# Tuning the Fermi velocity of MoAs (I4_1md) by biaxial strain in the (001) plane

The aim is to find the biaxial strain in the (001) plane at which the Fermi velocity of MoAs (I4_1md) reaches 3.53 ×10⁵ m/s, within 0.02 ×10⁵ m/s. Calculations with r2SCAN+rVV10 in VASP answer this. The atomic positions and cell shapes were taken from a prior PBEsol relaxation. Only the settings -1, -0.5, 0, +0.5 and +1 % were available for the runs.

A first calculation at 0 % returns 3.69 ×10⁵ m/s.

The result is above the target. With only one point, the direction is unknown. A run at +1 % gives 3.83 ×10⁵ m/s.

A linear estimate from the last two points puts the target near -1.14 %. We run at -1 %, the closest setting available. The result is 3.52 ×10⁵ m/s.

This is close enough to the target value of 3.53 ×10⁵ m/s. The search therefore ends.